This report tracks a search for the biaxial strain in the (010) plane that brings the volume per atom of NaLi2Bi3S6 (C2/m) to 23.24 Å³ within 0.08 Å³, using PBE in the unnamed plane-wave code. Runs are possible only at -1.5, 0, +1.5 and +3 %.

At 0 %, the first run gives 22.72 Å³. So far the result is too low, and stretching a crystal usually gives it more volume. The search therefore moves to +1.5 %, giving 23.22 Å³. This is close enough to the target, and the search ends after two runs.